The search described below seeks the strain along [001] under uniaxial stress at which SnPbTeSe (P4/mmm) has a transverse strain of -0.163 %, within 0.010 %, with every run done with PET-OMAD-S in UPET. Runs are available at -3, -1.5, +1.5 and +3 % and at no other settings, which means the setting in question can only be one of these.

The initial run is made at -1.5 % and gives 0.063 %. It is known that a crystal that is stretched in one direction usually shrinks across it. With the current value too high, this pointed the search toward +3 %, and the run there gave -0.159 %. That is close enough to -0.163 % to fall within the tolerance, and no further runs were needed.